This section describes a search among 9 crystals of four elements for a mean nearest-neighbour distance of 2.54 Å, within a tolerance of 0.02 Å. Each candidate was calculated in turn with PBE as implemented in VASP.

The following table gives the known mean atomic mass of each candidate.

```
candidate   structure  mean atomic mass (u)
Zn6TeSO4           Cm                    51
Ga3SbAsP           Cm                    73
Ba2LuCu3O6     P4/mmm                    61
Zr3Si2GeN8         C2                    37
TiAlCoNi         P4mm                    48
CeCuAgGe2       I-4m2                    91
LuScTa2O8        Imm2                    59
TiGeAs2O         P2_1                    57
AlCo2Ag2Sb       P3m1                    80
```

Earlier results for crystals of four elements show that those with a higher mean atomic mass mostly have a larger mean nearest-neighbour distance. We use this to guide the choice of candidates.

For the first candidate, CeCuAgGe2, the calculation yields a mean nearest-neighbour distance of 2.67 Å.

Since the result is too high, we moved to a lower mean atomic mass and calculated AlCo2Ag2Sb (80 u), obtaining 2.55 Å.

That matches the target of 2.54 Å, so this is the crystal sought, found after two runs.